We search 13 crystals that contain lanthanum for a heat capacity at 300 K of 25.3 J/(K·mol of atoms) within 0.2 J/(K·mol of atoms), running PET-OMAD-S in UPET 0.3.1 for one candidate after another. For each candidate, the mean nearest-neighbour distance is already known from previous calculations:

```
candidate    structure  mean nearest-neighbour distance (Å)
LaOF              R-3m                                 2.46
LaAgPb2         P4/nmm                                 3.14
La2PSe          P4/mmm                                 3.00
LaNi2P2         I4/mmm                                 2.44
LaYSn6           Fm-3m                                 3.32
LaIr2      cubic Laves                                 2.86
La2SO2           P-3m1                                 2.52
LaScO3           P-6m2                                 2.20
La4PSe3          Pm-3m                                 3.01
LaY3Se4          Pm-3m                                 2.89
LaNi2B2C        I4/mmm                                 1.89
LaAuSb2         P4/nmm                                 3.03
LaPbS2          P4/mmm                                 2.93
```

In earlier results for crystals that contain lanthanum, the heat capacity at 300 K is mostly higher where the mean nearest-neighbour distance is larger. The search relies on this within these crystals. For LaIr2, the first candidate, the calculated heat capacity at 300 K is 24.9 J/(K·mol of atoms). The value falls short. La2PSe, with a larger mean nearest-neighbour distance of 3.00 Å, is tried next and gives 24.7 J/(K·mol of atoms). The result for La2PSe moved away from the target, against the rule of thumb, so the mean nearest-neighbour distance is not all that counts. Since the value is too low, we choose LaAgPb2, whose mean nearest-neighbour distance is larger at 3.14 Å. The result is 25.7 J/(K·mol of atoms). A linear estimate from the last two results points to a mean nearest-neighbour distance near 3.08 Å. The closest remaining candidate is LaAuSb2, at 3.03 Å, with a result of 25.2 J/(K·mol of atoms). This crystal meets the target of 25.3 J/(K·mol of atoms) within tolerance, so the search stops.